We search 16 crystals of two elements for a longitudinal speed of sound of 2.62 km/s, within 0.20 km/s. Candidates are calculated one by one with PET-OMat-S in UPET 0.3.1.

The table gives the known mean atomic mass of each candidate.

| candidate | structure | mean atomic mass (u) |
|---|---|---|
| FeCo3 | Cu3Au type | 58.2 |
| Ti5Co11 | P4mm | 55.5 |
| W5Mo3 | R32 | 150.9 |
| Ni3Pd2 | C2/m | 77.8 |
| CoPb2 | I4/mcm | 157.8 |
| Co3Cu | P-3m1 | 60.1 |
| CrN | rock salt | 33.0 |
| Fe3Si | Fm-3m | 48.9 |
| AlCo | CsCl type | 43.0 |
| ZnTe | P6_422 | 96.5 |
| GaAs | NiAs type | 72.3 |
| FeN | I4/mmm | 34.9 |
| Sc7V | P-6m2 | 45.7 |
| WB | I4_1/amd | 97.3 |
| CrCo3 | R-3m | 57.2 |
| Hg3As2 | Pn-3m | 150.3 |

Earlier results for crystals of two elements link the two properties: a higher mean atomic mass usually means a lower longitudinal speed of sound. We use this to choose.

The first calculation, for Sc7V, gives a longitudinal speed of sound of 5.02 km/s. We need to come down, so we choose WB, whose mean atomic mass is higher, at 97.3 u. This gives 6.06 km/s. WB breaks the rule, since its result moved away from the target. The mean atomic mass alone does not decide. We continue. We need to come down, so we choose CoPb2, whose mean atomic mass is higher, at 157.8 u. This gives 2.55 km/s. The target was 2.62 km/s, and this crystal meets it. We stop after three runs.